# A search of crystals that contain tungsten for a given formation energy

Which of 12 crystals that contain tungsten has a formation energy of -2.208 eV/atom, within 0.090 eV/atom? To find out, the formation energy was calculated for one candidate after another with rev-vdW-DF2 in VASP.

Earlier calculations give the volume per atom for every candidate, as shown in the following table.

| candidate | volume per atom (Å³) |
|---|---|
| WSi2 (I4/mmm) | 13.621 |
| NbW3Se2S6 (Pm) | 19.131 |
| WMo3Te8 (Pm) | 25.677 |
| W3MoS8 (Pmm2) | 17.949 |
| WAsI (P-6m2) | 21.442 |
| VWMo2Se8 (Pmm2) | 20.336 |
| PtWSe4 (P3m1) | 21.635 |
| V2WMoO8 (P-6m2) | 11.003 |
| WPBr (P-6m2) | 18.389 |
| W3MoTe8 (P-6m2) | 25.437 |
| W4Te7Se (Pm) | 24.894 |
| TiWO5 (Pmc2_1) | 15.078 |

Previous results indicate that, for crystals that contain tungsten, those with a larger volume per atom tend to have a higher formation energy as well. I used this to select the candidates.

1. First, PtWSe4 was calculated, and the result is -0.262 eV/atom.
2. Since the result is too high, I moved to V2WMoO8, whose volume per atom is smaller at 11.003 Å³, and this gives -2.166 eV/atom.

This lies close enough to the target of -2.208 eV/atom, so the search ended with this crystal after two runs.